# Selecting from crystals that contain oxygen by longitudinal speed of sound

The aim was to find, among 13 crystals that contain oxygen, a crystal with a longitudinal speed of sound of 3.8 km/s within 0.1 km/s. Calculations used rigid-ion Morse in LAMMPS 22 Jul 2025, one candidate after another. The mean atomic mass of each candidate is known and given in the table.

```
candidate  structure  mean atomic mass (u)
Sc2SnO5         Cmcm                  36.1
Sr2ZrTiO6      Fm-3m                  41.0
Mg4SiGeO8      F-43m                  23.3
BaO        NiAs type                  76.7
MgZnSi2O6         Cm                  24.2
Ca2MgO3        P-3m1                  25.4
CaSc2ZrO6         R3                  31.7
Sc2ZnO4          R3m                  31.3
MgAl4CoO8      F-43m                  22.8
MgZnO2          P3m1                  30.4
ZnCr4CoO8      F-43m                  32.9
Ca4ZnO5       I4/mmm                  30.6
Mg2ZrSiO6         R3                  26.4
```

Among crystals that contain oxygen, a higher mean atomic mass mostly goes with a lower longitudinal speed of sound, according to earlier results. This trend guided the search. The first candidate is Mg2ZrSiO6. Its longitudinal speed of sound is 7.9 km/s. To lower the result, we chose BaO, whose mean atomic mass is higher (76.7 u). This gives 3.9 km/s. It is therefore the crystal we were looking for. The search took two runs.